We search 12 films that contain titanium for a surface energy of 0.40 J/m², within 0.08 J/m², running LDA in Quantum ESPRESSO 7.5 on a single candidate at each step.

From earlier calculations, the mean nearest-neighbour distance of every candidate is already known:

<table>
<tr><th>candidate</th><th>crystal structure</th><th>film</th><th>mean nearest-neighbour distance (Å)</th></tr>
<tr><td>TiVCN(11-20)</td><td>R3m</td><td>4.4 Å</td><td>1.9718</td></tr>
<tr><td>Ti2N(001)</td><td>I4_1/amd</td><td>8.7 Å</td><td>2.0254</td></tr>
<tr><td>TiRu(110)</td><td>CsCl type</td><td>6.4 Å</td><td>2.5677</td></tr>
<tr><td>ZrTiO4(010)</td><td>Pc</td><td>14.8 Å</td><td>1.9007</td></tr>
<tr><td>TiMo(010)</td><td>Cmmm</td><td>18.4 Å</td><td>2.6127</td></tr>
<tr><td>SrTiO3(100)</td><td>I4/mcm</td><td>8.2 Å</td><td>1.9737</td></tr>
<tr><td>TiO2(010)</td><td>Pnma</td><td>5.5 Å</td><td>1.7960</td></tr>
<tr><td>Ti2CN(11-20)</td><td>R-3m</td><td>4.5 Å</td><td>2.0524</td></tr>
<tr><td>TiVSi4(010)</td><td>Amm2</td><td>3.4 Å</td><td>2.4176</td></tr>
<tr><td>TiSi2(001)</td><td>Fddd</td><td>6.3 Å</td><td>2.5094</td></tr>
<tr><td>HfTiO4(100)</td><td>P-42_1m</td><td>7.0 Å</td><td>1.8871</td></tr>
<tr><td>HfTi5N6(100)</td><td>C2/m</td><td>13.5 Å</td><td>2.0490</td></tr>
</table>

For films that contain titanium, earlier results indicate that the mean nearest-neighbour distance and the surface energy mostly rise together. The search therefore picks candidates by their mean nearest-neighbour distance.

The search begins with Ti2N(001). Its surface energy comes out at 2.32 J/m². The result lies above the target. We move to a smaller mean nearest-neighbour distance and take TiO2(010) (1.7960 Å), which yields 0.45 J/m². This crystal is the one the search looks for, so the search ends here.